This section searches 8 crystals of space group Imm2 for one with a minimum direct gap of 1.9 eV to within 0.1 eV, calculating the minimum direct gap of each candidate in turn with r2SCAN+D4 in the unnamed code. Each candidate is listed with its mean atomic mass, which is already known.

| candidate | mean atomic mass (u) |
|---|---|
| In2Se2S | 83.93 |
| Al2Se2S | 48.79 |
| Ga5AsP3N | 53.05 |
| AlB3N4 | 14.43 |
| Ga2BP3 | 40.53 |
| Ga2Se2S | 65.89 |
| ZnCd2S3 | 64.40 |
| MgCdHg3S5 | 89.88 |

In earlier results for crystals of space group Imm2, mean atomic mass and minimum direct gap mostly move in opposite directions, with a higher mean atomic mass corresponding to a smaller minimum direct gap. Candidates are chosen accordingly.

Al2Se2S is taken first. Result: 2.7 eV.

Too high. Moving to a higher mean atomic mass, Ga2Se2S (65.89 u) is calculated next and gives 1.9 eV.

This meets the target within the tolerance, and the search among the crystals ends here.